Among 9 crystals of space group C2/m, we seek a minimum direct gap of 2.640 eV, within 0.100 eV. Each trial is one mBJ calculation in VASP 6.6.1. The structures had been relaxed beforehand with a different method, HSE06. Known beforehand is the mean atomic mass of every candidate:

```
candidate,mean atomic mass (u)
TaCd2N3,75
Ta2O5,63
Ba2LaTaO6,69
Mg2TiGeO6,27
Sc2Ge2O7,32
Ba2LaNbO6,60
KTlO,86
CdPb4Te5,158
Mg2GeSnO6,34
```

For crystals of space group C2/m, earlier results show that those with a higher mean atomic mass mostly have a smaller minimum direct gap, so the choice follows mean atomic mass.

1. The first candidate is Sc2Ge2O7, with a minimum direct gap of 5.880 eV.
2. The result is above the target, so we move to a higher mean atomic mass and take KTlO, at 86 u. Result: 2.698 eV.

This is the crystal sought, found after two runs.